The aim is to determine the pressure for which Mo2TeSe2S (P3m1) attains a lattice parameter c of 12.3958 Å, within a tolerance of 0.0300 Å. The calculations are carried out in the unnamed code with PBE+D3(BJ). Calculations are available only at the following settings: 0, 2, 4, 6 and 8 GPa.

The search begins at 0 GPa, where the result is 12.8283 Å. So far the result is too high. It is known that pressure usually shortens the lattice parameters. The search therefore moves to 2 GPa, which yields 12.5588 Å.

A straight line through the last two runs reaches the target at about 3.2 GPa. The nearest available setting is 4 GPa, which gives 12.3788 Å. The result is within the tolerance, so no further run is needed. In total, three runs were made.